**Finding the biaxial strain in the (010) plane that gives AlGa3As3P (Cm) its target density**

This part of the work searches over biaxial strain in the (010) plane for AlGa3As3P (Cm) until its density matches 4.30 g/cm³ to within 0.01 g/cm³, using GFN1-xTB calculations in tblite 0.8.0. The available settings are 0, +0.8, +1.6 and +2.4 %, and nothing in between can be run.

First up is the run at 0 %, which gives 4.44 g/cm³.

Our current value is too high, and stretching a crystal usually lowers its density. That tells us which side to search, so the next setting was +0.8 %, giving 4.39 g/cm³.

The linear estimate from the two most recent runs is about +2.24 %, so we went to the nearest available setting, +2.4 %. That gives 4.30 g/cm³.

That is within the tolerance, so the search ends here after three runs.